**Finding the biaxial strain in the (0001) plane that gives SnS2 (CdI2 type) a chosen effective hole mass**

At what biaxial strain in the (0001) plane does the effective hole mass of SnS2 (CdI2 type) come to 0.35 mₑ, give or take 0.02 mₑ? This search answers the question with PBE+D3 calculations run in CP2K 2026.2. Runs are available at -1, 0, +1 and +2 % and at no other settings.

Starting at 0 %, we get a result of 0.63 mₑ. Since the result is above the target and one run gives no direction, we add a run at +1 %, which yields 0.41 mₑ. The result moved the right way but is still short of the target, so we go on to +2 %, which gives 0.35 mₑ. This is within the tolerance, so the search is complete.